Adjustment of thickness of a film with (010) faces to set the ionisation energy of AlGa3As2P2 (Cm)

At which thickness of a film with (010) faces does the ionisation energy of AlGa3As2P2 (Cm) come to 5.523 eV, within 0.009 eV? Runs with r2SCAN+D3(BJ)-ATM in the unnamed plane-wave code were made to find out. The set of settings was fixed in advance at 3.9, 5.9, 7.9 and 9.8 Å, so runs could be made at these values only.

At 9.8 Å, the first run gave 5.456 eV. With the first run already at the end of the available settings and its result too low, only one side was left to search. The run at 7.9 Å followed and gave 5.500 eV.

The last step had gone the right way but not far enough, so the next run was made further on, at 5.9 Å. It gave 5.522 eV. With this the target was reached within the tolerance. The search took three runs in total.

A record of all runs, in the order in which they were performed, is given below.

```
thickness (Å)  ionisation energy (eV)
9.8                             5.456
7.9                             5.500
5.9                             5.522
```